Using PBEsol in VASP, the mean nearest-neighbour distance of Zn2CdS3 (P3m1) is calculated at several values of the biaxial strain in the (0001) plane until it comes to 2.354 Å, within 0.001 Å. Possible runs are restricted to the settings -1.6, -0.8, 0, +0.8 and +1.6 %.

We start at 0 % and obtain 2.349 Å. The value so far is too low. Since stretching a crystal usually moves its atoms apart, the next setting should lie on the side that corrects this, so the next run uses +0.8 %. It gives 2.354 Å. Since this lies within the tolerance, the setting is accepted and the search ends.